Our goal here is a lattice parameter c of 5.5458 Å for Se2C (rutile), within 0.0200 Å. We vary the pressure and calculate each setting with r2SCAN+rVV10 in VASP. We can only run calculations at 0, 1.5, 3, 4.5 and 6 GPa, so those are the settings we have to work with.

Running first at 1.5 GPa, we get 5.7632 Å.

Right now we are too high. Here the physics helps: pressure usually shortens the lattice parameters. That points us to 4.5 GPa, which gives 5.5521 Å.

This one lands close enough to 5.5458 Å, inside the tolerance, and the search ends.